The aim here is to find, among 8 crystals of space group Pna2_1, one with a band gap of 1.835 eV to within 0.090 eV. Each candidate gets its own vdW-DF-cx calculation in SIESTA 5.4.2, one after the other. Earlier calculations already give the volume per atom of each candidate, listed below.

```
candidate  volume per atom (Å³)
ZnGeN2                   11.579
ZnSiN2                   10.423
MgSiP2                   21.334
MgSiN2                   10.895
MgGeP2                   22.837
MgGeAs2                  25.675
MgSiAs2                  24.055
MgGeN2                   12.151
```

Among crystals of space group Pna2_1, a larger volume per atom has mostly gone with a smaller band gap in earlier results, so that is our guide here. The search opens with MgGeN2. Its band gap is 2.554 eV. To bring the value down to the target, we chose a crystal with a larger volume per atom, namely MgSiP2 at 21.334 Å³. The result is 1.809 eV. With that, we have found the crystal we wanted, and no further candidates need checking.